At which pressure does the volume per atom of Y2HfGeO7 (Cm) reach 11.47 Å³, within 0.04 Å³? This was determined by r2SCAN+rVV10 calculations in the unnamed plane-wave code. Results can be obtained at 0, 2.5, 5, 7.5 and 10 GPa, but not at intermediate or further settings.

Starting at 0 GPa, the calculation returns 12.25 Å³. The result up to this point is too high. Given that pressure lowers the volume per atom, the setting 2.5 GPa is taken next, and it gives 12.02 Å³. According to a straight line through the last two values, the target should be met at roughly 8.5 GPa. The run at 7.5 GPa, the nearest setting available, gives 11.62 Å³. Fitting a straight line to the two most recent points suggests about 9.4 GPa. The closest setting that can be used is 10 GPa, where the result is 11.45 Å³. The tolerance is satisfied with this run, which concludes the search after four runs.